### Screening crystals that contain germanium for a chosen value of band gap

The task is to find which of 10 crystals that contain germanium has a band gap of 5.80 eV, within 0.10 eV. The band gap is calculated for one candidate at a time, with GLLB-SC in GPAW 26.7.0. All structures had been relaxed with r2SCAN before the properties were calculated with a different method.

The following list gives the known mean atomic mass for all candidates.

| candidate | structure | mean atomic mass (u) |
|---|---|---|
| Ge2PbTe3 | Immm | 122.54 |
| SiGe7 | P-4m2 | 67.06 |
| Zn2SiGeN4 | P2_1 | 35.94 |
| Mg2SiGeN4 | P2_1 | 25.67 |
| TiSi2GeO8 | P-1 | 25.39 |
| Ga4GeO8 | C2/m | 36.89 |
| ZrGeSn2Se4S4 | C2 | 70.45 |
| GeSiC2 | P-4m2 | 31.18 |
| K2Hg3Ge2S8 | C2 | 72.11 |
| ZrTiGe2O8 | Immm | 34.36 |

Since earlier results for crystals that contain germanium show that a higher mean atomic mass mostly comes with a smaller band gap, we choose the next candidate with this in mind. The first candidate is K2Hg3Ge2S8, whose band gap comes out at 2.71 eV. Since the result is below the target, we turn to a crystal with a lower mean atomic mass, namely Mg2SiGeN4 (25.67 u). It gives 5.78 eV. Mg2SiGeN4 meets the target of 5.80 eV with 5.78 eV, after two runs.